The question is at which biaxial strain in its plane the electron affinity of CdO (single layer) reaches 3.51 eV, within 0.04 eV. Calculations with HSE06 in Quantum ESPRESSO answer it. These calculations start from structures relaxed with PBE. Only the settings -2.4, -1.2, 0, +1.2 and +2.4 % are available for runs.

At 0 % the result is 3.93 eV. The result is too high. A second point is needed to find the direction. At -1.2 % the value is 3.70 eV. A straight line through the last two runs reaches the target at about -2.2 %. The nearest available setting is -2.4 %. It gives 3.49 eV. This is close enough to the target. No further runs are needed.